Search over biaxial strain in the (0001) plane for Al3GaO6 (R3), target mean nearest-neighbour distance 1.863 Å within 0.002 Å, using PBEsol in VASP. The settings are limited to -1, 0, +1 and +2 %.

Start at 0 %, giving 1.873 Å. Because stretching a crystal usually moves its atoms apart and the current value is too high, -1 % is tried next. It gives 1.862 Å. This is within tolerance, and the search ends after two runs.